### A scan over the pressure to reach a wanted maximum zone-centre phonon frequency without LO shift for YRh (CsCl type)

For YRh (CsCl type), we look for the pressure at which the maximum zone-centre phonon frequency without LO shift comes to 158 cm⁻¹ within 1 cm⁻¹. All runs use PBE and are done in ABINIT. Runs can be done at 0, 2, 4 and 8 GPa, but not at any setting in between or beyond.

At 2 GPa, the first result is 144 cm⁻¹. The value is below the target, but one run alone cannot tell us which way to move. A second run at 0 GPa gives 138 cm⁻¹. A straight line through the last two runs reaches the target at about 6.7 GPa. The nearest available setting is 8 GPa, which gives 158 cm⁻¹. This lies within the tolerance, and we stop here after three runs.

For reference, here are all the runs in the order they were carried out.

```
pressure (GPa)  max. phonon at Γ, no LO shift (cm⁻¹)
2                                                144
0                                                138
8                                                158
```